Search for AlInP2 (P3m1): at what biaxial strain in the (0001) plane is the strain normal to the plane equal to 0.89 %, within 0.09 %? Each run is a PBEsol calculation in VASP. Runs are available only at -1.6, -0.8, +0.8 and +1.6 %.

Starting at +0.8 % gives −0.42 %.

The value is too low, and a crystal that is stretched in a plane usually gets thinner across it. So −1.6 % comes next. It gives 0.87 %. That is close enough to 0.89 %. Search done after two runs.